# A target volume per atom among crystals that contain rubidium

Which of 14 crystals that contain rubidium has a volume per atom of 37.15 Å³, within 0.90 Å³? We calculate the volume per atom for one candidate at a time, with r2SCAN in VASP.

The mean atomic mass of every candidate is already known. The table lists it.

```
candidate         structure  mean atomic mass (u)
Rb2LiSbF6             Fm-3m                  41.4
RbZnBr3    cubic perovskite                  78.1
Rb3H                  P-3m1                  64.4
Rb2ICl                 R-3m                  83.3
RbAgBr2                R-3m                  88.3
RbBr                 P4/mmm                  82.7
RbIn3            Cu3Au type                 107.5
RbBr              NiAs type                  82.7
RbCl              CsCl type                  60.5
RbZnCl3    cubic perovskite                  51.4
RbKF2                  R-3m                  40.6
RbBr              CsCl type                  82.7
RbAgBr2              P4/mmm                  88.3
RbZnI3     cubic perovskite                 106.3
```

Earlier data on crystals that contain rubidium show a trend. Those with a higher mean atomic mass mostly also have a larger volume per atom. We let this trend guide the search. First we calculate RbAgBr2 (R-3m). We get 31.26 Å³. The result lies below the target. The next candidate needs a higher mean atomic mass. We take RbZnI3 (106.3 u) and get 37.47 Å³. This crystal meets the target. No further calculation is needed.